The aim is to find the biaxial strain in the (010) plane that brings the mean nearest-neighbour distance of CoNiSiGe (P2_1) to 2.367 Å, within 0.001 Å. We answer this with PBE in the unnamed plane-wave code. The available settings are limited to -1.5, -1, -0.5 and 0 %.

At 0 %, the first calculation yields 2.369 Å. So far the result is too high. From physics, stretching a crystal usually moves its atoms apart. This points to -1 %, and the run gives 2.364 Å. The last two runs define a straight line that meets the target at about -0.40 %. We therefore calculate at -0.5 %, the nearest option, which gives 2.367 Å. The search therefore ends after three runs, since the result falls within the tolerance.

The table below lists all runs described above in the order in which we performed them.

| strain (%) | mean nearest-neighbour distance (Å) |
|---|---|
| 0 | 2.369 |
| -1 | 2.364 |
| -0.5 | 2.367 |